Finding a crystal with a target formation energy among crystals that contain zirconium

This search goes through 15 crystals that contain zirconium to find one whose formation energy is −1.6280 eV/atom, within 0.1000 eV/atom. Candidates are run one at a time with r2SCAN in VASP. For each candidate, the mean nearest-neighbour distance is already available from earlier calculations. The values are as follows.

\begin{tabular}{lrr}
\hline
candidate & structure & mean nearest-neighbour distance (Å) \\
\hline
Cs2ZrCl6 & Fm-3m & 2.751 \\
ZrHf2PC & R3m & 2.399 \\
ZrWMo2N4 & P2/m & 2.183 \\
Zr2HfTiO8 & I-4 & 1.973 \\
ZrSi2GeO8 & P-1 & 1.811 \\
BaZrAl2O6 & P2\_1/c & 1.869 \\
Zr3Nb2C5 & I4/mmm & 2.277 \\
Ca2ZrHfO6 & R3m & 2.091 \\
ZrHfTiAlN & Pmma & 2.320 \\
Zr2V3W4Mo & Cmm2 & 2.620 \\
ZrNbN2 & P-3m1 & 2.240 \\
ZrTiNb2N4 & I-4m2 & 2.183 \\
ZrTiGe2O6 & P4/mmm & 2.103 \\
ZrTi2VSi4 & Pmmm & 2.581 \\
ZrHfSi2O8 & P422 & 1.751 \\
\hline
\end{tabular}

Among crystals that contain zirconium, a larger mean nearest-neighbour distance has mostly gone with a higher formation energy in earlier results, and the search uses this to choose the next candidate. The first candidate is Zr2HfTiO8, and its formation energy comes out as −3.6962 eV/atom. The result is below the target. We move to a crystal with a larger mean nearest-neighbour distance, ZrHf2PC at 2.399 Å, and obtain −0.9035 eV/atom. From a straight line through the last two points, the target should lie near a mean nearest-neighbour distance of 2.288 Å. Among the remaining candidates, Zr3Nb2C5 (2.277 Å) is closest, and it yields −0.8895 eV/atom. The result for Zr3Nb2C5 moved away from the target, against the rule of thumb, so the mean nearest-neighbour distance is not all that counts. The search goes on. Since the value is too high, we pick ZrTiGe2O6, whose mean nearest-neighbour distance is smaller at 2.103 Å. The calculation gives −2.1492 eV/atom. That is too low, so the next candidate has a larger mean nearest-neighbour distance: ZrNbN2, with 2.240 Å. It gives −1.5664 eV/atom. This crystal therefore meets the target of −1.6280 eV/atom, and the search is complete after five runs.